# Which crystal to pick among crystals that contain niobium for a target transverse speed of sound

This entry follows a search among 9 crystals that contain niobium for a transverse speed of sound of 2.35 km/s, to within 0.06 km/s. Each candidate was calculated in turn with PET-MAD-S 1.6 in UPET 0.3.1. We already know the mean atomic mass for all candidates, as shown below.

```
candidate         mean atomic mass (u)
TiTaNb2N4 (R3m)                  58.83
Nb3N2 (R-3m)                     61.35
TaNbN2 (P-3m1)                   75.47
Ti2Nb3N5 (C2/m)                  44.45
TaNbAsN (Cm)                     90.70
Nb12Bi3Sb (Fm-3)                116.47
TaNb3N4 (Pmm2)                   64.46
TaNbSe8 (P422)                   90.56
NbMoCN (P3m1)                    53.72
```

The choice is guided by earlier results for crystals that contain niobium. In these, crystals with a higher mean atomic mass mostly have a lower transverse speed of sound.

The first candidate is Ti2Nb3N5, whose transverse speed of sound comes out at 4.22 km/s.

The result lies above the target. We therefore moved to a higher mean atomic mass and tried TaNbSe8 (90.56 u), which gives 2.34 km/s.

This crystal is the one we were looking for, so the search stops here.